Strain normal to the plane of Sc3Al2N5 (C2/m) as a function of biaxial strain in the (100) plane

The runs below seek the biaxial strain in the (100) plane at which Sc3Al2N5 (C2/m) has a strain normal to the plane of -0.709 %, within 0.100 %. All of them were carried out with r2SCAN in VASP. Runs can be carried out at -3, -1.5, +1.5 and +3 % and at no other settings.

At -1.5 %, the starting point, the calculation yields 0.742 %. The value so far was too high, and since a crystal that is stretched in a plane usually gets thinner across it, the search moved to +1.5 %, which gave -0.662 %. That result lies close enough to the target of -0.709 %, and no further runs were needed.